**Reaching a target lattice parameter a in VW (Cmmm) by varying the share of V replaced by Ti**

Which share of V replaced by Ti gives VW (Cmmm) a lattice parameter a of 3.1313 Å, within 0.0010 Å? We find out by calculation with PET-MAD-S 1.6 in UPET 0.3.1. Only the settings 0, 6.25, 12.5 and 25 % are open to us.

We begin at 0 %. The result is 3.1103 Å. The first run used an extreme setting. Its value is too low. Only settings on one side remain. The next run uses 6.25 %. It gives 3.1151 Å. Fitting a straight line to the last two runs gives about 27.3 %. So the next run is at 25 %. It gives 3.1314 Å. That result is close enough to the target of 3.1313 Å. The search stops here.